Calculations with PET-MAD-S 1.6 in UPET 0.3.1 were used to determine at which biaxial strain in the (001) plane the density of Sc2InN3 (C2/m) comes to 5.69 g/cm³, within 0.01 g/cm³. Runs are available at 0, +0.8, +1.6 and +2.4 % and at no other settings, which means the setting in question can only be one of these.

The first run, at 0 %, gives 5.81 g/cm³.

It is known that stretching a crystal usually lowers its density. With the current value too high, this pointed the search toward +1.6 %, and the run there gave 5.69 g/cm³.

Since the value is within the tolerance, the search ends at this run, having used two runs in total.